The question is at which share of Ni replaced by Co the volume per atom of AlNi (CsCl type) reaches 11.601 Å³, within 0.020 Å³. I answer it with PET-OMat-S calculations in UPET. The set of settings I can compute is fixed to 0, 25, 50, 75 and 100 %, and no other setting can be checked.

The first run, at 0 %, gives 12.016 Å³. I began at the extreme setting of the range. That result was above the target, which leaves only the settings on one side. With 25 % I get 11.944 Å³. The value moved toward the target without reaching it, so I continue to 75 %. It gives 11.723 Å³.

The last step went the right way, but not far enough. I go on to 100 % and obtain 11.589 Å³. This is within the tolerance, so I stop here. Interpolated between the runs, the value of exactly 11.601 Å³ lies at about 97.8 %.